The aim is to find the biaxial strain in the (001) plane at which MoSiC2 (P-4m2) attains a volume per atom of 11.99 Å³ (tolerance 0.02 Å³). Calculations with PBE in VASP 6.6.1 are used to answer this. Results can be obtained at 0, +1, +2 and +3 %. Intermediate or additional settings are not available.

A first calculation is made at +3 %, with the result 12.23 Å³.

At this stage the result is too high. It is known that stretching a crystal usually gives it more volume. The search therefore moves to +1 %, where the value is 11.99 Å³. This meets the target within the tolerance. The search concludes after two runs.